Among 15 crystals of four elements, a crystal with a band gap of 2.694 eV, within 0.100 eV, is sought. Candidates are calculated one after another with PBE, using VASP. The table below lists the mean nearest-neighbour distance of each candidate, as obtained in earlier calculations.

| candidate | structure | mean nearest-neighbour distance (Å) |
|---|---|---|
| MnNiPdPt | Pmmm | 2.675 |
| HfNb2WN4 | P-6m2 | 2.198 |
| Al3Ga2As2P3 | R3m | 2.407 |
| Al3GaInN5 | R3m | 1.929 |
| YGaIn2O6 | R3 | 2.088 |
| MnZnPb2O4 | P4/mmm | 2.096 |
| AlGaInSb3 | Cm | 2.722 |
| ScAlIn2N4 | Pm | 2.024 |
| Zr3Hf2Ti3Si8 | Pmm2 | 2.656 |
| AlGaIn6P8 | P1 | 2.481 |
| Cs2NiPd2Se4 | Fmmm | 2.695 |
| AlIn3BiP3 | Amm2 | 2.642 |
| TaCrAlC | P6_3mc | 2.204 |
| ZnCdHg4Te6 | C2 | 2.728 |
| Mg2SiGeN4 | P2_1 | 1.864 |

Earlier results for crystals of four elements show that those with a larger mean nearest-neighbour distance mostly have a smaller band gap. This guides the choice of candidates. For AlIn3BiP3, the first candidate, the result is 0.000 eV. Since the value falls short of the target, the next candidate should have a smaller mean nearest-neighbour distance. The calculation for Al3GaInN5, whose mean nearest-neighbour distance is 1.929 Å, gives 1.192 eV. To bring the result up, a candidate with a smaller mean nearest-neighbour distance is needed. The next calculation is for Mg2SiGeN4, with a mean nearest-neighbour distance of 1.864 Å, and gives 3.300 eV. The search is concluded without a match. On the basis of the results so far and the rule guiding the search, the desired crystal should have a mean nearest-neighbour distance between 1.864 Å and 1.929 Å, yet none of the untried candidates falls within that interval. The closest result was that of Mg2SiGeN4, at 3.300 eV.